At what share of Ge replaced by Si does the lattice parameter a of NdMn6Ge6 (P6/mmm) reach 5.194 Å, to within 0.006 Å? We answer this with calculations using PBE in VASP 6.6.1. The set of available settings is limited to 0, 16.7, 50 and 83.3 %.

We start at 16.7 %, which gives 5.176 Å.

Since the value is too low and one run cannot indicate the direction, we try 83.3 % next. This gives 5.070 Å.

A straight line through the last two runs reaches the target at about 5 %. The nearest available setting is 0 %, which gives 5.194 Å.

That is within the tolerance, so the search finishes after three runs.